**Finding the pressure that gives Si2Ge (Imma) a chosen change in volume per atom**

We want the change in volume per atom of Si2Ge (Imma) to come to -4.70 %, give or take 0.20 %, by changing the pressure. Each run is a calculation with PBEsol in GPAW 26.7.0. Only the following settings are available for runs: 1.5, 3, 4.5 and 6 GPa.

The run at 6 GPa comes first and gives -5.92 %. An initial calculation at the limit of the range gave a value below the target. Only settings in one direction are therefore left, and 3 GPa follows with -3.20 %.

Drawing a straight line through the last two results, we expect the target near 4.7 GPa. We run at 4.5 GPa, the closest setting available, and obtain -4.61 %. This result is close enough to the target of -4.70 %, and we stop here after three runs.

For reference, all runs are collected in the following table in the order they were made.

| pressure (GPa) | change in volume (%) |
|---|---|
| 6 | -5.92 |
| 3 | -3.20 |
| 4.5 | -4.61 |